Searching crystals that contain antimony for a target degree of spin polarisation near the Fermi level

There are 8 crystals that contain antimony to choose from. We want one with a degree of spin polarisation near the Fermi level of 76.11 %, give or take 4.00 %. Each candidate is calculated in turn with LDA in CP2K. The crystal structures were relaxed beforehand with a different method, PBE.

We already know the mean atomic mass of all candidates. Here it is.

| candidate | mean atomic mass (u) |
|---|---|
| CrAlCuSb (P2_1) | 66.1 |
| Mn3Ni3SbP2 (P-6) | 58.3 |
| Mn2AlSb (P2_1) | 64.7 |
| Cr2SbP (P-6m2) | 64.2 |
| Mn2BiSb (P-6m2) | 110.2 |
| Mn2SbAsO6 (R3m) | 40.3 |
| Ca2VSbO6 (I4/m) | 34.9 |
| TiMnSbAs (P3m1) | 74.9 |

Earlier results for crystals that contain antimony show a pattern. Those with a higher mean atomic mass mostly have a lower degree of spin polarisation near the Fermi level. This guides the choice of the next candidate.

1. Cr2SbP comes first. It gives 15.57 %.
2. That is too low. So the next crystal should have a lower mean atomic mass. We pick Mn2SbAsO6, with 40.3 u. It gives 100.00 %.
3. The result is above the target. We turn to a crystal with a higher mean atomic mass: Mn3Ni3SbP2, at 58.3 u. Its result is 22.29 %.

The search ends here without a match. Going by the results so far and the rule behind the search, the wanted crystal should have a mean atomic mass between 40.3 u and 58.3 u. None of the untried candidates falls in that range. The closest result came from Mn2SbAsO6, at 100.00 %.